For WMoN2 (P-3m1), which strain along [0001] under uniaxial stress gives a mean nearest-neighbour distance of 2.185 Å, within 0.001 Å? I find out by running PET-OMat-S calculations in UPET. You can choose among -1, -0.5, 0, +0.5 and +1 %, since these are the settings at which runs can be done.

I start at -1 % and get 2.182 Å.

With the value too low, I look at what we know: stretching a crystal usually moves its atoms apart. This points me to -0.5 %, and that run gives 2.185 Å. At -0.5 % I get 2.185 Å, which meets the target of 2.185 Å. The search took two runs.